Search over strain along [110] under uniaxial stress for the target density of Cd5Te4Se (I4/mmm)

This search looks for the strain along [110] under uniaxial stress at which the density of Cd5Te4Se (I4/mmm) comes to 7.23 g/cm³, within 0.01 g/cm³, using PBEsol in VASP 6.6.1. The search is limited to the settings -2, -1, 0, +1 and +2 %.

A first run at 0 % returns 7.31 g/cm³. The current result is too high, and stretching a crystal usually lowers its density. The next run therefore uses +1 % and yields 7.27 g/cm³. A linear estimate from the last two runs puts the target near +2.0 %. We run at +2 %, the closest available setting, and obtain 7.23 g/cm³. This lies within the tolerance of the target, so the search ends here.

For reference, the following table lists the runs described above in chronological order.

```
strain (%)  density (g/cm³)
0                      7.31
1                      7.27
2                      7.23
```